This search looks for the biaxial strain in the (111) plane that gives MgS (rock salt) a volume per atom of 18.436 Å³, with a tolerance of 0.030 Å³. All runs use PET-OMat-S in UPET. The available settings are limited to 0, +0.75, +1.5 and +2.25 %.

A first calculation at +1.5 % yields 18.243 Å³.

So far the value was too low. The next setting, +2.25 %, lies on the side indicated by the fact that stretching a crystal usually gives it more volume. Its result was 18.437 Å³.

The value is close enough to the target, so no further run is needed. The search took two runs.